### Searching crystals of space group P6_222 for a wanted mean nearest-neighbour distance

We looked for a crystal with a mean nearest-neighbour distance of 2.61 Å, give or take 0.04 Å, among 9 crystals of space group P6_222. Candidates were calculated one by one with CHGNet 0.3.0 in the chgnet package.

The candidates and their known values of mean atomic mass are listed below.

| candidate | mean atomic mass (u) |
|---|---|
| MgF2 | 20.8 |
| TaGe2 | 108.7 |
| BeF2 | 15.7 |
| NbSi2 | 49.7 |
| GeO2 | 34.9 |
| CrSi2 | 36.1 |
| NbGa2 | 77.5 |
| TiO2 | 26.6 |
| SiO2 | 20.0 |

In earlier results for crystals of space group P6_222, the ones with a higher mean atomic mass have mostly had a larger mean nearest-neighbour distance too. We use this to pick the next candidate.

The search begins with NbGa2, at 2.77 Å.

The result is above the target, so the next candidate should have a lower mean atomic mass. NbSi2, with 49.7 u, comes out at 2.59 Å.

That fits, so the search stops with this crystal.